The aim here is to find the biaxial strain in its plane at which PbCl2 (single layer) has a maximum zone-centre phonon frequency without LO shift of 165.8 cm⁻¹, give or take 2.0 cm⁻¹, using calculations with PBEsol in VASP. Any answer has to come from a short list, since runs are available at 0, +1.5, +3 and +4.5 % and nowhere in between.

At 0 %, the starting point, the result is 185.8 cm⁻¹. The search began at an extreme setting, and the result came out too high. That leaves settings on one side only. Trying +1.5 % next gives 178.3 cm⁻¹. The linear estimate from the two latest runs is about +4.0 %. Running at +4.5 %, the nearest possible setting, gives 162.9 cm⁻¹. Since the results at +1.5 % and +4.5 % bracket the target, we try +3 %, which sits between them, and obtain 170.7 cm⁻¹. The target of 165.8 cm⁻¹ falls in the gap between two neighbouring settings, +3 % and +4.5 %, and neither result is within the tolerance. The search therefore stops with +4.5 % as the closest, at 162.9 cm⁻¹. Drawing a straight line between the two results suggests the target would be met at about +3.9 %.